# Step by step: screening films with (11-20) faces that contain chlorine for their surface energy

The task is to pick, from 8 films with (11-20) faces that contain chlorine, the one whose surface energy is 0.188 J/m² within 0.010 J/m². We work through the candidates one by one, using PBEsol in VASP 6.6.1.

Earlier calculations give the mean nearest-neighbour distance for every candidate, as shown in the following table.

| candidate | crystal structure | film | mean nearest-neighbour distance (Å) |
|---|---|---|---|
| Ca2SbCl(11-20) | P3m1 | 4.6 Å | 2.79 |
| La2CCl(11-20) | R-3m | 3.8 Å | 2.50 |
| Cd2AsCl(11-20) | P3m1 | 6.6 Å | 2.55 |
| MgCdAsCl(11-20) | P3m1 | 8.8 Å | 2.51 |
| LiAgCl2(11-20) | R-3m | 3.7 Å | 2.30 |
| Cd2PCl(11-20) | P3m1 | 4.3 Å | 2.46 |
| LiAg2BrCl2(11-20) | P3m1 | 5.8 Å | 2.46 |
| Na4TlBrCl4(11-20) | R-3m | 8.1 Å | 2.75 |

Earlier results for films with (11-20) faces that contain chlorine show that those with a larger mean nearest-neighbour distance mostly have a higher surface energy. We can use this to guide our choice. Our first calculation is for MgCdAsCl(11-20), with a result of 0.205 J/m². The result is above the target. Following the rule of thumb, we move to a smaller mean nearest-neighbour distance and choose La2CCl(11-20) (2.50 Å), which gives 0.798 J/m². With La2CCl(11-20), the search moved away from the target despite the rule of thumb. The mean nearest-neighbour distance does not decide everything, and we continue. To bring the value down toward the target, we try LiAgCl2(11-20), with a smaller mean nearest-neighbour distance of 2.30 Å. The result is 0.174 J/m². Too low. The next candidate should have a larger mean nearest-neighbour distance, so we take Cd2PCl(11-20), at 2.46 Å, and get 0.187 J/m². This lies within the tolerance, so the search ends with this crystal.